Among 13 crystals of four elements, I wanted one with a mean nearest-neighbour distance of 2.259 Å, to within 0.030 Å. The mean nearest-neighbour distance was calculated with SevenNet-l3i5 in SevenNet for one candidate at a time. This table gives the mean atomic mass of each candidate, known before the search.

```
candidate   structure  mean atomic mass (u)
Ba3ZrSn2O9      P-3m1                 58.98
Al6Sb3As2P         Cm                 59.00
HfTi2CN2         P3m1                 52.37
Al2In2As3P       Fmm2                 67.42
Sr2ZrHfN4        C2/m                 62.62
NaNb2AgO6          R3                 41.27
Zr2HfCN2         Imm2                 66.83
Al2RuBiO6          R3                 46.00
MnCoBiSb3          Pm                114.69
YTaCu8Ag2         R3m                 82.83
Zn2Si2GeO8       C2/m                 29.81
HfTiV2O8           Cm                 38.02
Cd2FeAgTe4         Cm                112.37
```

The choice follows a trend seen earlier among crystals of four elements, where a higher mean atomic mass mostly goes with a larger mean nearest-neighbour distance.

First candidate: Cd2FeAgTe4, with 2.736 Å.

Above the target, so I went to a lower mean atomic mass. Zr2HfCN2 (66.83 u) gives 2.291 Å.

Linear estimate: mean atomic mass of about 63.56 u. Nearest candidate left: Sr2ZrHfN4 (62.62 u), result 2.359 Å.

Sr2ZrHfN4 did not follow the rule of thumb and moved away from the target, so mean atomic mass alone does not decide it. The search goes on. To bring the value down I chose HfTi2CN2, with a lower mean atomic mass (52.37 u). It gives 2.171 Å.

From a linear estimate over the last two runs, the mean atomic mass should be about 57.17 u. The closest remaining candidate is Ba3ZrSn2O9 at 58.98 u, which gives 2.268 Å.

This is the crystal I was looking for, so the search ends here.